This search goes through 9 crystals that contain aluminium to find one with a maximum zone-centre phonon frequency without LO shift of 544.9 cm⁻¹, within 10.0 cm⁻¹. The maximum zone-centre phonon frequency without LO shift is calculated for one candidate at a time, using MACE-MPA-0 in MACE 0.3.16. For each candidate the mean atomic mass is already available:

| candidate | structure | mean atomic mass (u) |
|---|---|---|
| La2AlFeO6 | C2/m | 45.7 |
| TiAl3Co3W | R-3m | 61.2 |
| La2VAlO6 | P4/mmm | 45.2 |
| ScAl4Ga3N8 | Cm | 29.6 |
| Al2WB2 | Imm2 | 51.9 |
| AlAg2BS4 | I-4 | 47.7 |
| AlGaO3 | cubic perovskite | 28.9 |
| Al8Cu3Ag | C222 | 42.9 |
| LuYAl2O6 | I-42m | 41.4 |

For crystals that contain aluminium, earlier results suggest that the mean atomic mass and the maximum zone-centre phonon frequency without LO shift tend to move in opposite directions: a higher mean atomic mass mostly means a lower maximum zone-centre phonon frequency without LO shift. That guides which candidate to try.

The first candidate is La2AlFeO6, and its maximum zone-centre phonon frequency without LO shift comes out as 586.7 cm⁻¹.

To bring the value down, we choose a crystal with a higher mean atomic mass, namely AlAg2BS4 (47.7 u). The result is 540.4 cm⁻¹.

This one is close enough to 544.9 cm⁻¹: AlAg2BS4 gives 540.4 cm⁻¹. That makes two runs altogether.